Our target is a density of 5.3 g/cm³, with a tolerance of 0.2 g/cm³. The candidates are 12 crystals that contain lanthanum. We compute their densities one by one with r2SCAN+SOC in the unnamed code.

The mean atomic mass of each candidate is already known. It is listed below.

```
candidate  structure  mean atomic mass (u)
LaGa2         P6/mmm                    93
LaIn       CsCl type                   127
LaCd       CsCl type                   126
LaC2          I4/mmm                    54
LaIrSi3         I4mm                    83
La2CuPd       P4/mmm                   112
LaIr5         P6/mmm                   183
LaHO            Fddd                    52
LaRu2         P6/mmm                   114
La2CdCu       P4/mmm                   113
LaTaO4          Pbca                    64
LaAuGe        P6_3mc                   136
```

For crystals that contain lanthanum, earlier results link the mean atomic mass to the density. A higher mean atomic mass mostly comes with a higher density. The search follows this trend.

1. Step 1: calculate LaRu2. The result is 8.3 g/cm³.
2. That value is too high. A lower mean atomic mass should help, so we try LaIrSi3 (83 u). The result is 7.6 g/cm³.
3. We are above the target. We therefore move to a lower mean atomic mass. The candidate LaC2 has 54 u and gives 5.3 g/cm³.

That is close enough to 5.3 g/cm³. This crystal is our answer.